Screening of crystals that contain hafnium for a given Young's modulus

This section searches 14 crystals that contain hafnium for a Young's modulus of 193 GPa ± 10 GPa. Calculations use PET-OMat-S in UPET, one candidate at a time. For each candidate, the formation energy from earlier calculations is listed below.

```json
[
  {"candidate": "Hf2Ti2C3N (R-3m)", "formation energy (eV/atom)": -1.1671},
  {"candidate": "Zr2Hf4Ni3Pt3Ge6 (Pmm2)", "formation energy (eV/atom)": -0.8501},
  {"candidate": "Hf3MoN4 (Cmmm)", "formation energy (eV/atom)": -1.4398},
  {"candidate": "HfTiNb2N4 (P2/m)", "formation energy (eV/atom)": -1.3796},
  {"candidate": "Zr4HfTi2WN8 (I4/mmm)", "formation energy (eV/atom)": -1.5415},
  {"candidate": "Hf3Ti2Ge3 (P6_3/mcm)", "formation energy (eV/atom)": -0.7362},
  {"candidate": "HfTi2V2N5 (R-3m)", "formation energy (eV/atom)": -1.4608},
  {"candidate": "Hf2TiNb2C2N3 (Imm2)", "formation energy (eV/atom)": -1.2053},
  {"candidate": "Y2ZrHf2Ti3 (Fmm2)", "formation energy (eV/atom)": 0.1588},
  {"candidate": "HfTa2Si9C12 (P31m)", "formation energy (eV/atom)": -0.0876},
  {"candidate": "HfSiC2 (P-4m2)", "formation energy (eV/atom)": -0.0234},
  {"candidate": "Hf3Ru3BiP2 (P-6)", "formation energy (eV/atom)": -0.6796},
  {"candidate": "HfCoNiSi2 (F222)", "formation energy (eV/atom)": -0.7385},
  {"candidate": "ZrHfFe4 (P-6m2)", "formation energy (eV/atom)": -0.2857}
]
```

Among crystals that contain hafnium, a higher formation energy has mostly gone with a lower Young's modulus in earlier results, and the search uses this.

The first candidate is HfTiNb2N4. Its Young's modulus is 305 GPa.

Since the value is above the target, HfCoNiSi2 is chosen for its higher formation energy (−0.7385 eV/atom). Result: 205 GPa.

Fitting a straight line to the last two points gives a formation energy of about −0.6616 eV/atom. Hf3Ru3BiP2, at −0.6796 eV/atom, is the nearest match left. It yields 167 GPa.

Too low. Next candidate with a lower formation energy: Hf3Ti2Ge3 (−0.7362 eV/atom), result 193 GPa.

The crystal sought has been found, after four runs.